### Tuning the surface energy of WO2 (rutile) by thickness of a film with (100) faces

To determine the thickness of a film with (100) faces that gives WO2 (rutile) a surface energy of 1.852 J/m² (within 0.005 J/m²), I performed calculations with PBEsol in VASP. The available data are limited to the settings 5, 7.4, 9.9 and 12.4 Å.

The first run, at 5 Å, gives 2.018 J/m². I began at one end of the range of settings, and the result there was too high. All remaining candidates lie on the opposite side, so the second run uses 7.4 Å. It gives 1.893 J/m².

The direction was right, the distance too small. Going on to 12.4 Å, I find 1.853 J/m². The result falls within the tolerance, and three runs were enough to reach it.